Which strain along [110] under uniaxial stress brings the density of CuPd (CsCl type) to 10.224 g/cm³? We accept anything within 0.004 g/cm³. To find out, we run MACE-MPA-0 in MACE. Nothing between the listed points is computed. The available settings are -2, -1, 0, +1 and +2 %.

We start at 0 %. The result is 10.217 g/cm³.

The value came out too low. What we know is that stretching a crystal usually lowers its density. So -2 % is the sensible next step. It gives 10.246 g/cm³.

Now the target is caught between -2 % and 0 %. We run at -1 %. The result is 10.236 g/cm³.

Look at -1 % and 0 %, which sit next to each other. The target 10.224 g/cm³ falls between their results. But neither one is close enough. Of the two, 0 % comes closest, at 10.217 g/cm³. Drawing a line between them, we would hit the target near -0.4 %.